The question here is at which biaxial strain in the (010) plane the strain normal to the plane of NbBiTe4 (Imma) reaches −1.3 %, within 0.1 %, and we answer it with optB88-vdW calculations in CP2K. What we have to work with is a fixed set of settings, namely -1, -0.5, +0.5 and +1 %.

Beginning at +0.5 %, the result is −0.7 %.

The value so far is too high, and since a crystal that is stretched in a plane usually gets thinner across it, the next setting to try is +1 %, which gives −1.3 %.

At +1 % the result is −1.3 %, close enough to −1.3 %, and the search ends after two runs.